Selecting a crystal with a prescribed Debye temperature from crystals of the Cu3Au type

To find a Debye temperature of 272.6 K within 9.0 K among 14 crystals of the Cu3Au type, the candidates are calculated one by one with EAM in LAMMPS 22 Jul 2025. Earlier calculations provide the volume per atom for all candidates. These values are collected below.

| candidate | volume per atom (Å³) |
|---|---|
| Fe3Pd | 12.7 |
| FeAu3 | 15.5 |
| NiPt3 | 13.9 |
| Ni3Cu | 11.1 |
| PdPt3 | 14.9 |
| Co3Pt | 11.9 |
| AgAu3 | 16.8 |
| MgAg3 | 18.2 |
| Pd3Pt | 14.6 |
| Al3Cu | 15.6 |
| TaCo3 | 12.3 |
| AgPt3 | 15.1 |
| Ni3Pt | 11.4 |
| Cu3Au | 13.2 |

Among crystals of the Cu3Au type, a larger volume per atom mostly goes with a smaller value of Debye temperature, according to earlier results. The search makes use of this.

The first candidate is TaCo3, with a Debye temperature of 376.0 K. The result lies above the target. The search therefore moves to PdPt3, whose volume per atom is larger at 14.9 Å³, and obtains 249.6 K. From a linear estimate, the target corresponds to a volume per atom of about 14.4 Å³. The search continues with Pd3Pt, whose volume per atom of 14.6 Å³ is nearest, and obtains 279.3 K. This crystal fulfils the condition, which concludes the search.